### How the lattice parameter a of CdPbS2 (P3m1) responds to pressure

The target is a lattice parameter a of 4.200 Å for CdPbS2 (P3m1), with a tolerance of 0.004 Å. The setting varied is the pressure. Each run uses PBE in ABINIT. Calculations could be carried out at 0, 0.5, 1, 1.5 and 2 GPa and at no other settings.

Run one is at 0 GPa, with a result of 4.259 Å. The value obtained so far is too high. Since pressure usually shortens the lattice parameters, the search moves to 1 GPa. This run gives 4.219 Å. A straight line through the last two runs reaches the target at about 1.48 GPa. The nearest available setting is 1.5 GPa. It gives 4.199 Å. This is close enough to the target value of 4.200 Å. The search therefore ends.